The mean nearest-neighbour distance of crystals that contain nickel and the search for a target value

Task: find which of 12 crystals that contain nickel has a mean nearest-neighbour distance of 2.578 Å within 0.010 Å, calculating the mean nearest-neighbour distance with PBEsol in Quantum ESPRESSO for one candidate at a time. Each candidate's mean atomic mass is known beforehand and given below.

| candidate | mean atomic mass (u) |
|---|---|
| TiAlNiRu (P4mm) | 58.65 |
| Fe4Ni3 (I4mm) | 57.07 |
| Co3NiSi3Ge (R3) | 49.05 |
| Ni3PtSi3Ge (Pm) | 66.01 |
| NiPd2PtSi2 (P-4m2) | 87.13 |
| NiS (P4_2/mmc) | 45.38 |
| NiCu3 (Cu3Au type) | 62.33 |
| Ni3Ag3Sn2 (Pm) | 92.14 |
| Ni2PdPtRu2Si3 (Amm2) | 78.36 |
| NiPdTe2Se2 (P2/m) | 96.38 |
| ZrInNi2 (Heusler) | 80.86 |
| NiPt2 (CdI2 type) | 149.62 |

Among crystals that contain nickel, a higher mean atomic mass has mostly gone with a larger mean nearest-neighbour distance in earlier results, and the choice follows this.

The first candidate is Co3NiSi3Ge, with a mean nearest-neighbour distance of 2.314 Å.

Too low, hence NiPdTe2Se2, with mean atomic mass 96.38 u, which is higher. It gives 2.468 Å.

The result is too low. NiPt2, with the higher mean atomic mass of 149.62 u, follows and gives 2.578 Å.

This crystal is therefore the answer, found after three runs.